Locating a wanted Debye temperature among crystals that contain oxygen

Among 9 crystals that contain oxygen, the aim is to find a crystal with a Debye temperature of 406 K, within 6 K. The calculations use MACE-MPA-0 in MACE and treat one candidate at a time.

The following table lists the candidates and their mean atomic masses, which are already known.

| candidate | structure | mean atomic mass (u) |
|---|---|---|
| LuYAl2O6 | P-3m1 | 41 |
| AuAsO2 | R-3m | 76 |
| Mg2ZrHf2TiO10 | Cm | 44 |
| BaSrCuO3 | Pmmm | 56 |
| NaScSn2O6 | C2/m | 40 |
| ZrCdO3 | R32 | 50 |
| BaTaO3 | cubic perovskite | 73 |
| RbGaSiO4 | P6_3 | 35 |
| YAl2BiO6 | P-3m1 | 45 |

Since earlier results for crystals that contain oxygen show that those with a higher mean atomic mass mostly have a lower Debye temperature, the mean atomic mass of each candidate offered a guide to where its Debye temperature would lie.

Starting with BaSrCuO3, the calculation gives 371 K.

The result is too low. Turning to a lower mean atomic mass, the next candidate is ZrCdO3 (50 u), which gives 337 K.

Against the rule of thumb, ZrCdO3 took the result further from the target. The mean atomic mass is therefore not all that matters, and the search proceeds. With the value too low, a candidate with a lower mean atomic mass follows. NaScSn2O6, whose mean atomic mass is 40 u, gives 394 K.

The result lies below the target. The next candidate therefore has a lower mean atomic mass: RbGaSiO4, at 35 u, which gives 407 K.

This crystal is the one that was looked for, and the search ends after four runs.